Goal: the biaxial strain in the (10-10) plane that brings the density of AlAs (wurtzite) to 3.836 g/cm³, within 0.007 g/cm³. Each run is a calculation with PBEsol in GPAW 26.7.0. The calculations can be set up at -3, -2, -1 and 0 %, and at no other settings.

The first run, at 0 %, gives 3.685 g/cm³. So far the result is too low. It is known that stretching a crystal usually lowers its density. That points to −2 % as the next setting, and it gives 3.783 g/cm³. The straight line through the two latest points crosses the target at roughly −3.1 %. At −3 %, the nearest setting, the value is 3.832 g/cm³. The result is within the tolerance, so no further runs are needed. The search took three runs in total.